**Tuning the density of SbAs (C2/m) by share of Sb replaced by Bi**

The question considered here is the share of Sb replaced by Bi at which SbAs (C2/m) attains a density of 7.1 g/cm³, with a tolerance of 0.1 g/cm³. Calculations with SevenNet-l3i5, carried out in SevenNet, are used to answer it. Calculations are available only at 0, 16.7, 66.7, 83.3 and 100 %.

A first calculation at 100 % yields 7.8 g/cm³.

A value that is too high at the very edge of the range leaves only one direction open. Accordingly, 66.7 % is tried next, with a result of 7.1 g/cm³. This lies within the tolerance, and no further runs are required.